Goal: a band gap of 0.634 eV, within 0.050 eV, among 12 crystals that contain tellurium. Candidates are calculated singly with PBE+D3 in CP2K. The geometries are those obtained by relaxing each crystal with PBE. The table below lists the mean atomic mass of every candidate, known beforehand.

```
candidate,structure,mean atomic mass (u)
MgZnHgTe3,P3m1,112.2
Sb4Te3Se3,C2/m,110.7
MgZn3Te2S2,P3m1,67.5
ZnHgPbTe3,P3m1,142.7
Ca2SnTeO6,C2/m,42.2
Mg2Zn5Te6S,R3m,83.8
Cd6Te5Se,P31m,116.0
Zn2Cd2Te3Se,Fmm2,102.2
Zn5Hg2Te6S,R3m,109.0
Zn2Cd2TeSe3,Fmm2,90.0
Cd5Te4S,R3m,110.5
Al2CdTe4,I-4,96.7
```

For crystals that contain tellurium, earlier results link mean atomic mass and band gap: where the mean atomic mass is higher, the band gap is mostly smaller. This trend guides the choice. First comes Sb4Te3Se3, whose band gap is 0.000 eV. This is too low, so the next candidate has a lower mean atomic mass: Zn2Cd2TeSe3, at 90.0 u. It gives 0.582 eV. A straight line through the last two points reaches the target at a mean atomic mass near 88.2 u. Closest among the rest is Mg2Zn5Te6S, with 83.8 u, giving 0.670 eV. Its value matches the target of 0.634 eV within the tolerance, so this is the crystal we were looking for.